The lattice parameter a of Tl3AsSe2S (Cm) should reach 7.279 Å, within 0.020 Å. The pressure needed for this is found by PBEsol calculations in VASP 6.6.1. Runs can be made at 0, 2, 4 and 8 GPa and at no other settings.

A first run at 8 GPa gives 6.871 Å. The result so far is too low. The search continues on the side indicated by the fact that pressure usually shortens the lattice parameters, with 4 GPa giving 7.006 Å. Continuing in the same direction, a run at 2 GPa gives 7.104 Å. A straight line through the two latest results meets the target near -1.6 GPa, so 0 GPa is run next. It gives 7.267 Å. The result is within tolerance, which ends the search after four runs.